**Finding the share of O replaced by P that gives RuWO4 (Cmmm) the wanted lattice parameter c**

We want the share of O replaced by P that brings the lattice parameter c of RuWO4 (Cmmm) to 2.9247 Å, allowing 0.0040 Å either way. Calculations with PBE in SIESTA 5.4.2 settle this. Calculations are only available at the following settings: 0, 6.25, 12.5 and 25 %.

At 12.5 %, the first run gives 2.9053 Å. This is below the target, and one point is not enough to show which way to move. A second run at 6.25 % gives 2.8978 Å. Drawing a straight line through the last two results puts the target at about 28.7 %. We run at 25 %, the closest setting available, and get 2.9266 Å. That is inside the tolerance for a target of 2.9247 Å, so we stop after three runs.